Which of 14 crystals that contain silicon has an estimated Vickers hardness of 6.7 GPa, within 0.8 GPa? The estimated Vickers hardness is calculated with PET-OMAD-S in UPET, one candidate at a time.

Earlier calculations have given the bulk modulus for every candidate. These values are collected below.

```
candidate	structure	bulk modulus (GPa)
Si5GeSn2	Cmm2	69
Si4GeSnC4	Cm	158
Si5Sn	P3m1	75
Si5Ge3	P-43m	80
Si3SnC4	P-43m	191
Si9C	I-4	105
Si3Ge3N8	R-3m	268
Si5Sn3	Pmm2	64
SiGe2Sn3	Imm2	52
GeSiC2	P-4m2	195
SiGe9	R3m	67
Si7C3	R3m	124
Si3N4	P6_3/m	236
Si3Ge4Sn2C	Imm2	78
```

For crystals that contain silicon, a higher estimated Vickers hardness has mostly been found together with a higher bulk modulus in earlier results, and candidates are chosen on this basis. A first calculation is made for Si7C3, giving 9.7 GPa. As the value lies above the target, Si9C is selected, having a lower bulk modulus of 105 GPa. It gives 9.9 GPa. For Si9C, the rule of thumb fails, as the result departs from the target. Other factors besides the bulk modulus must play a part, and the search proceeds. Since the result is too high, a lower bulk modulus is required. The candidate Si3Ge4Sn2C (78 GPa) gives 4.0 GPa. A straight line through the last two results puts the target at a bulk modulus of about 90 GPa. Of the candidates left, Si5Ge3 comes nearest, at 80 GPa. It gives 7.1 GPa. The search is ended here, since this crystal is the one sought. It was found after four runs.